Adjusting pressure to reach a specified volume per atom in TiWO5 (Pmn2_1)

At which pressure does the volume per atom of TiWO5 (Pmn2_1) reach 12.09 Å³, within 0.05 Å³? Calculations with PBEsol in the unnamed plane-wave code are used to find it. Only the settings 0, 5, 10 and 15 GPa are available for runs.

A first calculation at 0 GPa yields 13.07 Å³. The search moves to 10 GPa, because the value is too high and pressure lowers the volume per atom. At 10 GPa the result is 12.36 Å³. The last two results, joined by a straight line, reach the target at about 13.8 GPa. At 15 GPa, the nearest available setting, the result is 12.08 Å³. This is within the tolerance, and the search ends after three runs.